Which pressure gives NaBr (rock salt) a lattice parameter a of 5.89 Å, within 0.01 Å? Runs with PBEsol in VASP settle the question. Calculations are available only at the following settings: 0, 0.5, 1, 1.5 and 2 GPa.

At 0 GPa, the first run yields 5.92 Å. The result is too high, and because pressure usually shortens the lattice parameters, the next setting is 1 GPa. It yields 5.83 Å. The last two runs, joined by a straight line, meet the target at about 0.33 GPa. The run at 0.5 GPa, the nearest available, gives 5.87 Å. Between the adjacent settings 0 GPa and 0.5 GPa the result passes through 5.89 Å, but neither setting gives a value within the tolerance. The best available choice is 0.5 GPa, at 5.87 Å. The target would be reached at about 0.30 GPa on a straight line between the two results.